The aim is to find, among 14 crystals of space group R-3, one with a band gap of 4.617 eV, to within 0.200 eV. The band gap is calculated with PBE in Quantum ESPRESSO 7.5, one candidate at a time.

Below is the mean nearest-neighbour distance of each candidate, taken from earlier calculations.

| candidate | mean nearest-neighbour distance (Å) |
|---|---|
| Li16Sb2N8O | 2.02 |
| NbCu2BiO6 | 1.95 |
| LiAsF6 | 1.82 |
| Na2Sr6BiSbO12 | 2.23 |
| FeCu5Sn6 | 2.60 |
| SrSnB2O6 | 1.57 |
| MnWF6 | 2.00 |
| CaPtF6 | 2.00 |
| Li2MgC2O6 | 1.49 |
| CaMgC2O6 | 1.49 |
| TiIrO3 | 2.01 |
| La2MgMoO6 | 2.11 |
| NaBiO3 | 2.18 |
| La2SnPbO6 | 2.21 |

Among crystals of space group R-3, a larger mean nearest-neighbour distance has mostly gone with a smaller band gap in earlier results. The choice follows this.

1. The search starts with CaPtF6, which gives 2.539 eV.
2. Below target. Next is SrSnB2O6, whose mean nearest-neighbour distance is smaller, at 1.57 Å. It returns 3.612 eV.
3. Too low, so the search moves to a smaller mean nearest-neighbour distance and takes Li2MgC2O6, with 1.49 Å. The result is 4.597 eV.

The search ends with this crystal, which meets the target after three runs.